Finding a crystal with a chosen maximum zone-centre phonon frequency without LO shift among crystals of two elements

Among 12 crystals of two elements, we are looking for one whose maximum zone-centre phonon frequency without LO shift is 740.7 cm⁻¹, to within 30.0 cm⁻¹. Each candidate is calculated in turn with PBEsol in VASP 6.6.1. The table below gives the volume per atom for each candidate, taken from earlier calculations.

```
candidate     structure  volume per atom (Å³)
In2Bi      antifluorite                  33.3
NiSe2              Pa-3                  16.5
BeF2             P6_222                  12.3
VSi                Cmmm                  12.6
OsO2             rutile                  10.6
SiGe5             I-4m2                  22.3
SrAl4            I4/mmm                  21.8
ReP2           P6_3/mmc                  15.4
ZrCo3        Cu3Au type                  12.5
Te8S                 C2                  30.7
CeC           rock salt                  16.8
CoRh               C2/m                  12.0
```

We can use what earlier results tell us about crystals of two elements. In these, the ones with a larger volume per atom mostly have a lower maximum zone-centre phonon frequency without LO shift, and this steers the search.

1. The first candidate is NiSe2, and its maximum zone-centre phonon frequency without LO shift comes out at 222.0 cm⁻¹.
2. The value lies below the target, so we turn to CoRh, whose volume per atom of 12.0 Å³ is smaller. It comes out at 260.6 cm⁻¹.
3. The result is below the target. We therefore move to a smaller volume per atom and try OsO2 (10.6 Å³), which gives 741.0 cm⁻¹.

This is the crystal that meets the target, found after three runs.